I looked for the pressure that brings the band gap of LiGe2BiO6 (P4/mmm) to 0.849 eV, within 0.040 eV, using PBE+D3(BJ) in CP2K and trying one setting after another. I should add that the structures used here had already been relaxed with PBE. The settings open to us are 0, 3, 6, 9 and 12 GPa, and no other values can be run.

The first run, at 0 GPa, gave 0.305 eV. Because the run at the end of the range already gave too low a value, the remaining candidates all lay on one side of it. Of those, 3 GPa was next, and it gave 0.492 eV.

From a linear estimate based on the last two runs, the target should lie near 8.7 GPa, so I went to the nearest available setting, 9 GPa, and got 0.844 eV. Since this lies within the tolerance, the search was complete after three runs.

To keep things in one place, I have collected all of those runs below, in the order they were made.

```
pressure (GPa)  band gap (eV)
0                       0.305
3                       0.492
9                       0.844
```